The task: find the biaxial strain in the (0001) plane that gives MnSe (R-3m) a strain normal to the plane of 1.37 %, within 0.20 %. We use MACE-MPA-0 in MACE. Only the settings -2, -1, +1 and +2 % are available for a run, and the search stays within them.

Starting at +1 %, we find -0.90 %. At this point the value is too low. The next run uses -2 %, because a crystal that is stretched in a plane usually gets thinner across it, and it gives 1.78 %. With the target between the results at -2 % and +1 %, the next setting is -1 %. It returns 0.89 %. The search ends without a setting that fits. The results for the neighbours -2 % and -1 % enclose the target of 1.37 %, but each misses it by more than the tolerance. The best available choice is -2 %, which gives 1.78 %, while a straight line between the two points reaches 1.37 % at about -1.5 %.